The task is to find the pressure at which CdS (zinc blende) has a minimum direct gap of 1.720 eV, within 0.010 eV. I use r2SCAN+D3(BJ) in GPAW for the calculations. Keep in mind that the calculations cover just 0, 2, 4, 6 and 8 GPa. Values in between were not computed.

Starting at 0 GPa, I obtain 1.546 eV. Because the first setting was already the last one available in its direction, a value that is too low leaves me with one side to search. I pick 2 GPa and obtain 1.611 eV. Drawing a straight line through the last two results, I expect the target near 5.4 GPa. I run the closest available setting, 6 GPa, and get 1.715 eV. This meets the target of 1.720 eV within the tolerance, and the search stops.

The table below lists all the runs I have just described, in the order in which I made them.

```
pressure (GPa)  minimum direct gap (eV)
0                                 1.546
2                                 1.611
6                                 1.715
```